We determine the number of layers at which the minimum direct gap of In2SeS (R3m) reaches 0.74 eV within 0.05 eV, using LDA calculations in PySCF 2.15.1. The structures used here come from relaxations with PBE+D3(BJ). Runs are available at 1, 2, 3 and 4 layers and at no intermediate values.

Initially, at 2 layers, the value is 1.02 eV. Above target after one run, the search continues at 4 layers, with a result of 0.56 eV.

The target lies between the results at 2 layers and 4 layers, so 3 layers is next. It gives 0.73 eV. Agreement with the target of 0.74 eV is within the tolerance, which concludes the search after three runs.